I ask which of 15 point defects in crystals that contain tin has a change in volume per atom of −3.3 %, within 0.2 %, and calculate the change in volume per atom one candidate at a time with rev-vdW-DF2 in VASP.

I start from the distance to the site's neighbours values of the candidates, known from earlier calculations and collected in the following table.

| candidate | crystal structure | defect | mean distance to neighbours (Å) |
|---|---|---|---|
| ZrSnSeS3 | P3m1 | P-doped, cell of 24 atoms | 2.5888 |
| GeSn2Se6 | P-3m1 | Nb-doped, cell of 36 atoms | 2.6233 |
| NbSnSe2S2 | P3m1 | Ta-doped, cell of 24 atoms | 2.5662 |
| SnTeS | P3m1 | Sb-doped, cell of 24 atoms | 2.8656 |
| HfSn4Se10 | P-3m1 | 25% Bi | 2.8765 |
| Sn4SeS7 | P3m1 | P-doped, cell of 36 atoms | 2.6098 |
| SnPb3O4 | P4mm | Cu-doped, cell of 32 atoms | 1.9831 |
| Mg2CdSnO4 | Pm | Ag-doped, cell of 32 atoms | 2.5087 |
| Sn5Se7S3 | P3m1 | 14.3% P | 2.5515 |
| Sn4SeS3 | Imm2 | Bi-doped, cell of 24 atoms | 2.8374 |
| Sn | diamond | 6.25% Al | 2.7088 |
| PtSiSnC | R3m | 25% As | 2.0729 |
| CuSn5O6 | P4mm | 16.7% N | 1.9553 |
| Ti2SnS6 | P-31m | Bi-doped, cell of 27 atoms | 2.6974 |
| SnPS3 | R-3 | Tl-doped, cell of 30 atoms | 3.2320 |

Earlier results for point defects in crystals that contain tin show that those with a larger distance to the site's neighbours mostly have a larger change in volume per atom. I use this trend to guide the choice of the next candidate.

I start with HfSn4Se10 with 25% Bi, whose change in volume per atom comes out as 0.7 %. The value lies above the target, so I select PtSiSnC with 25% As, with a smaller distance to the site's neighbours of 2.0729 Å. I find −3.3 %. This crystal is the one sought, as its value is close enough to −3.3 % to meet the tolerance.